This section reports on a search among 12 films with (11-20) faces for one with an electron affinity of 4.0 eV, with a tolerance of 0.1 eV. Each candidate is calculated in turn with HSE06 in VASP. All calculations start from structures that had previously been relaxed with PBEsol. Earlier calculations provide the band gap for every candidate, as set out in the following table.

| candidate | crystal structure | film | band gap (eV) |
|---|---|---|---|
| Zn2CdTe2Se(11-20) | P3m1 | 8.5 Å | 2.5 |
| NaBiS2(11-20) | R-3m | 12.0 Å | 2.4 |
| HgCdTe2(11-20) | R3m | 4.6 Å | 2.3 |
| PbS(11-20) | NiAs type | 12.2 Å | 1.2 |
| Li2SnN2(11-20) | P-3m1 | 8.1 Å | 1.7 |
| AlGaInAs3(11-20) | P3m1 | 8.2 Å | 1.7 |
| Al2PN(11-20) | P3m1 | 8.6 Å | 2.0 |
| GeSn2Te2S(11-20) | P3m1 | 6.3 Å | 0.7 |
| LiNbO3(11-20) | R3c | 5.1 Å | 5.0 |
| Si3SnC4(11-20) | P3m1 | 8.0 Å | 1.3 |
| MgZnPI(11-20) | P3m1 | 6.4 Å | 2.5 |
| MgGeN2(11-20) | P3m1 | 4.8 Å | 2.0 |

Earlier results for films with (11-20) faces show that those with a larger band gap mostly have a smaller electron affinity, and this guides the choice of candidates.

1. The search started from MgZnPI(11-20), for which the calculated electron affinity is 3.2 eV.
2. The last result is too low, so a crystal with a smaller band gap was taken next: GeSn2Te2S(11-20), with a band gap of 0.7 eV. It gave 4.0 eV.

As this agrees with the target of 4.0 eV, the crystal in question is the one sought, found after two runs.